### Screening crystals of 5 elements for a target band gap

This workflow searches 11 crystals of 5 elements for a band gap of 2.389 eV, accepting results within 0.200 eV. Each candidate is calculated in turn with PBE0 in VASP 6.6.1. These calculations start from structures that had already been relaxed with LDA.

Below, the candidates are listed together with their mean atomic mass, which is known beforehand.

<table>
<tr><th>candidate</th><th>structure</th><th>mean atomic mass (u)</th></tr>
<tr><td>NaTaNbCuO6</td><td>R3</td><td>46</td></tr>
<tr><td>Bi4Sb4Te10SeS</td><td>P1</td><td>135</td></tr>
<tr><td>NaLiTaNbO6</td><td>R3</td><td>40</td></tr>
<tr><td>Cr2Ag6BrClO8</td><td>P4mm</td><td>55</td></tr>
<tr><td>ScAlGaInO6</td><td>R3</td><td>35</td></tr>
<tr><td>YScGaInN4</td><td>P2/m</td><td>47</td></tr>
<tr><td>BaSrTiSnO6</td><td>Pmm2</td><td>49</td></tr>
<tr><td>LaY2ScSi4O14</td><td>C2</td><td>32</td></tr>
<tr><td>Cr2Au6BrClO8</td><td>P4mm</td><td>85</td></tr>
<tr><td>BaSrZrTiO6</td><td>Pmm2</td><td>46</td></tr>
<tr><td>BaSrZrTiO6</td><td>F-43m</td><td>46</td></tr>
</table>

For crystals of 5 elements, earlier calculations indicate that a smaller band gap mostly accompanies a higher mean atomic mass. The candidates are ranked accordingly.

The calculation for BaSrTiSnO6, the first candidate, yields a band gap of 5.459 eV. The result lies above the target. We therefore move to a higher mean atomic mass and try Cr2Au6BrClO8 (85 u), which gives 0.000 eV. As the value falls short of the target, a crystal with a lower mean atomic mass is chosen next. This is Cr2Ag6BrClO8, at 55 u, and the result is 2.510 eV. This is the crystal the search was looking for, so it ends here.